Calculations with PBE in CP2K 2026.2 serve to locate the strain along [001] under uniaxial stress at which Al2Ga2GeO8 (C2/m) reaches a band gap of 2.90 eV, within 0.01 eV. Before these calculations, all structures were relaxed with PBEsol. The available settings were limited to -1, 0, +1 and +2 %.

With the setting at 0 %, the first result is 3.00 eV. This is too high, and one run does not show which way to go, so a second run is made at -1 %. It gives 3.03 eV.

The last step went the wrong way, so the next run is at +1 %, on the other side. It gives 2.95 eV. A straight line through the last two runs reaches the target at about +2.3 %. The nearest available setting is +2 %, which gives 2.90 eV. Here the target of 2.90 eV is met within the tolerance, after four runs in total.